### Crystals of two elements: screening by cohesive energy

Which of these 11 crystals of two elements reaches a cohesive energy of 2.570 eV/atom within 0.100 eV/atom? Running them in turn with PBEsol in VASP 6.6.1. Crystal structures: relaxed with HSE06 first. The values here were calculated on those. Each candidate's mean atomic mass is already available. Here it is.

| candidate | mean atomic mass (u) |
|---|---|
| CdSe (zinc blende) | 96 |
| MgO (wurtzite) | 20 |
| PbS (rock salt) | 120 |
| MgTe (wurtzite) | 76 |
| MgSe (zinc blende) | 52 |
| InBr (Cmcm) | 97 |
| MgTe (rock salt) | 76 |
| MgS (wurtzite) | 28 |
| SiC (wurtzite) | 20 |
| InI (Cmcm) | 121 |
| BaO (NiAs type) | 77 |

For crystals of two elements, a higher mean atomic mass mostly goes with a lower cohesive energy. That is from earlier results. We use it to pick the next candidate.

First candidate: SiC. Cohesive energy: 6.866 eV/atom. The value is too high. With a higher mean atomic mass of 121 u, InI is next and gives 2.567 eV/atom. This is the one. We stop here.